Which of 9 crystals of space group Pmmn that contain germanium has an effective hole mass of 0.467 mₑ, within 0.050 mₑ? This is answered by calculating the effective hole mass of one candidate at a time, with r2SCAN in VASP 6.6.1. Listed below is the band gap for each candidate, known from calculations carried out earlier.

| candidate | band gap (eV) |
|---|---|
| Cs3AgGe4 | 1.1 |
| Rb3AuGe4 | 1.1 |
| TiSiGe2O8 | 2.2 |
| SiGe2SnO8 | 2.6 |
| SiGeSn2O8 | 2.5 |
| Hf2GeSnO8 | 2.8 |
| ZrGeO4 | 1.7 |
| HfGeO4 | 1.8 |
| K3AuGe4 | 1.0 |

Within crystals of space group Pmmn that contain germanium, previous results show a link between the two properties: a larger band gap mostly means a larger effective hole mass. The next candidate is chosen with this in mind.

For the first candidate, TiSiGe2O8, the calculation gives 1.467 mₑ.

That is above the target. The next candidate therefore has a smaller band gap: K3AuGe4, at 1.0 eV, which gives 0.493 mₑ.

This crystal meets the target of 0.467 mₑ, which ends the search.